The question is which of 11 zinc-doped crystals that contain germanium has a substitution energy of 1.006 eV, within 0.050 eV. The substitution energy is calculated with PET-OMat-S in UPET, one candidate at a time.

Previous calculations provide the change in volume per atom for all candidates, as follows:

<table>
<tr><th>candidate</th><th>crystal structure</th><th>defect</th><th>change in volume (%)</th></tr>
<tr><td>Ni3PtSi2Ge2</td><td>Amm2</td><td>Zn-doped, cell of 32 atoms</td><td>1.75</td></tr>
<tr><td>Ni2SiGe</td><td>P2_1/m</td><td>Zn-doped, cell of 32 atoms</td><td>0.44</td></tr>
<tr><td>Ni2Pt2SiGe3</td><td>Pm</td><td>Zn-doped, cell of 32 atoms</td><td>0.10</td></tr>
<tr><td>WSiGe</td><td>I4mm</td><td>Zn-doped, cell of 27 atoms</td><td>−0.12</td></tr>
<tr><td>Pt2SiGe</td><td>Pmc2_1</td><td>Zn-doped, cell of 32 atoms</td><td>0.14</td></tr>
<tr><td>W4Si7Ge</td><td>Amm2</td><td>Zn-doped, cell of 24 atoms</td><td>0.62</td></tr>
<tr><td>W2MoSi4Ge2</td><td>Cm</td><td>Zn-doped, cell of 27 atoms</td><td>0.47</td></tr>
<tr><td>CdGeP2</td><td>I-42d</td><td>Zn-doped, cell of 32 atoms</td><td>0.09</td></tr>
<tr><td>Ti2SiGe</td><td>Pmmm</td><td>Zn-doped, cell of 32 atoms</td><td>−0.29</td></tr>
<tr><td>Ge</td><td>P4_32_12</td><td>Zn-doped, cell of 48 atoms</td><td>0.16</td></tr>
<tr><td>Co4Si3Ge</td><td>R3</td><td>Zn-doped, cell of 32 atoms</td><td>1.88</td></tr>
</table>

For zinc-doped crystals that contain germanium, earlier results show a higher substitution energy mostly in those with a larger change in volume per atom. The search follows this.

Zn-doped Ni2SiGe comes first. The calculation gives 0.656 eV.

The value is too low, so a larger change in volume per atom is needed. Zn-doped W4Si7Ge, at 0.62 %, gives 1.024 eV.

So this crystal is the one that was wanted, and no further candidates need to be checked.